The formation energy of crystals of three elements and the search for a prescribed value

The aim is to identify, among 9 crystals of three elements, one with a formation energy of -2.8409 eV/atom within 0.0600 eV/atom. The candidates are calculated one after the other with MACE-MPA-0 in MACE.

The table below lists the mean nearest-neighbour distance of the candidates, as obtained in earlier calculations.

| candidate | mean nearest-neighbour distance (Å) |
|---|---|
| Al4PtIr2 (C2/m) | 2.52 |
| TiTaSe4 (Cmmm) | 2.53 |
| Ni2CuIr (I4/mmm) | 2.56 |
| NiPtGe2 (Pmn2_1) | 2.46 |
| NiAgPt2 (P4/mmm) | 2.75 |
| Ti2NbN3 (I4/mmm) | 2.09 |
| CoNi4Si10 (R-3m) | 2.33 |
| TaBO4 (I4_1/amd) | 1.58 |
| RbAuSe (Cmcm) | 2.80 |

Among crystals of three elements, earlier results indicate that the formation energy is mostly higher where the mean nearest-neighbour distance is larger. The candidates are selected with this in mind.

1. A value of -0.8035 eV/atom results for TiTaSe4, the first candidate.
2. A crystal with a smaller mean nearest-neighbour distance is needed because the last value is too high. The choice falls on Ti2NbN3 (mean nearest-neighbour distance 2.09 Å), which gives -1.5080 eV/atom.
3. The value is too high. The next candidate is therefore TaBO4, whose mean nearest-neighbour distance is smaller, at 1.58 Å, and for which -2.8537 eV/atom is obtained.

This crystal meets the target of -2.8409 eV/atom within the tolerance and is thus the one that was sought. The search required three runs.